Screening crystals of space group F-43m for a target density of states near the Fermi level

In this protocol the density of states near the Fermi level of 11 crystals of space group F-43m is calculated one crystal after the other with PBE in CP2K until one of them reaches 0.50 states/eV per atom within 0.01 states/eV per atom. The crystal structures were taken from an earlier relaxation with PBEsol. Already available for every candidate is the mean atomic mass, listed in the following table.

```
candidate  mean atomic mass (u)
NiCuPdSn                   86.8
Li2AuSn                    82.4
LuNbMo4                   108.6
ZrHfPt4                   175.0
MgInAgSn                   91.4
Li2AgSn                    60.1
HfTiIr4                   165.9
Li2GaRh                    46.6
MnInNiPt                  105.9
KLaZrBiO6                  57.4
Li2GaIr                    69.0
```

In earlier results for crystals of space group F-43m, those with a higher mean atomic mass have mostly shown a higher density of states near the Fermi level too, and the selection of candidates relies on this.

For HfTiIr4, with which the search opens, the result is 1.05 states/eV per atom. This is too high, so the next candidate should have a lower mean atomic mass. We choose Li2GaIr, whose mean atomic mass is 69.0 u, and obtain 0.29 states/eV per atom. The straight line through the last two results hits the target near 95.8 u in mean atomic mass. Of the crystals left, MgInAgSn is nearest, with 91.4 u. It comes out at 0.36 states/eV per atom. Because the last result is too low, we move to LuNbMo4, whose mean atomic mass of 108.6 u is higher. The calculation yields 0.51 states/eV per atom. Since the value falls inside the tolerance, the search ends here with this crystal as the one sought.